Strain normal to the plane of YSc2Al3N6 (C2/m) as a function of biaxial strain in the (001) plane

Problem: find the biaxial strain in the (001) plane for which the strain normal to the plane of YSc2Al3N6 (C2/m) equals 0.432 % within a tolerance of 0.080 %. Calculations use PET-OMAD-S in UPET. Consider only -2, -1, +1 and +2 %, since runs at any other setting are not possible here.

We begin at -2 % and obtain 0.846 %.

The current result is too high. It is known that a crystal that is stretched in a plane usually gets thinner across it. The search therefore moves to +1 %, which gives -0.382 %.

From the last two runs, a linear estimate gives -1.0 %. The run at the nearest setting, -1 %, yields 0.410 %.

This lies within the tolerance, and the search ends.